Using VASP with TPSS, the maximum atomic spin moment is calculated for one of 11 crystals that contain platinum after another, until one comes within 0.10 μB of 3.58 μB. Here are the candidates together with their mean nearest-neighbour distance, as found in earlier calculations.

| candidate | mean nearest-neighbour distance (Å) |
|---|---|
| MnGaPt2 (Heusler) | 2.674 |
| NiPt2 (fluorite) | 2.478 |
| Mn2CoPt (P4/mmm) | 2.538 |
| FeCoNi4Pt2 (Pmmm) | 2.569 |
| MnCoPdPt (P4mm) | 2.524 |
| MnNiPdPt (Pmmm) | 2.653 |
| MnFeCoPt (P4mm) | 2.509 |
| Ni3Pt (Cu3Au type) | 2.560 |
| MnCoNiPt (Pmmm) | 2.576 |
| MnPt3 (Cu3Au type) | 2.760 |
| CoNi4PdPt2 (Pmmm) | 2.540 |

The choice here is guided by earlier results for crystals that contain platinum, where a larger mean nearest-neighbour distance has mostly come with a larger maximum atomic spin moment. A first calculation for CoNi4PdPt2 yields a maximum atomic spin moment of 1.90 μB. Too low. Moving to a larger mean nearest-neighbour distance, the next choice is MnGaPt2 (2.674 Å), which yields 3.78 μB. A linear estimate from the last two results points to a mean nearest-neighbour distance of about 2.660 Å. MnNiPdPt, at 2.653 Å, is the nearest of those left, and its result is 3.68 μB. This is the crystal that was being looked for, so the search ends here.